## Finding which of the crystals of space group Cmc2_1 reach a wanted volume per atom

Here 14 crystals of space group Cmc2_1 are screened for a volume per atom of 40.53 Å³, within 0.90 Å³. The volume per atom of each candidate is computed separately with r2SCAN+D3(BJ) in VASP 6.6.1. The mean atomic mass of each candidate is already known and listed below.

| candidate | mean atomic mass (u) |
|---|---|
| GaInO3 | 46.51 |
| GaInS3 | 56.14 |
| HgBr2 | 120.13 |
| AlB2N3 | 15.10 |
| NaSi2N3 | 20.20 |
| SiP | 29.53 |
| H2O | 6.00 |
| HgI2 | 151.46 |
| ScHO2 | 19.49 |
| GaInTe3 | 113.47 |
| LiSi2N3 | 17.52 |
| AlGaO3 | 28.94 |
| Mg3TeSe2 | 59.74 |
| GaInSeS2 | 65.53 |

The choice of candidates rests on earlier results for crystals of space group Cmc2_1. In these, the volume per atom is mostly larger where the mean atomic mass is higher. The first candidate, LiSi2N3, gives 9.55 Å³. A result that is too low calls for a higher mean atomic mass. The candidate HgI2 has 151.46 u. It yields 40.34 Å³. With this result, the target of 40.53 Å³ is met within the tolerance. The crystal sought has thus been found.